## Setting the volume per atom of CoCu2SiS4 (I-42m) by biaxial strain in the (001) plane

This search uses PBEsol in Quantum ESPRESSO 7.5 to find out at which biaxial strain in the (001) plane the volume per atom of CoCu2SiS4 (I-42m) comes to 16.72 Å³, within 0.02 Å³. The available settings are limited to -0.8, 0, +0.8 and +1.6 %.

First up is +0.8 %, giving 16.93 Å³.

-0.8 % comes next, because the value is too high and stretching a crystal usually gives it more volume. This run gives 16.71 Å³.

Close enough to 16.72 Å³, so no further runs are needed.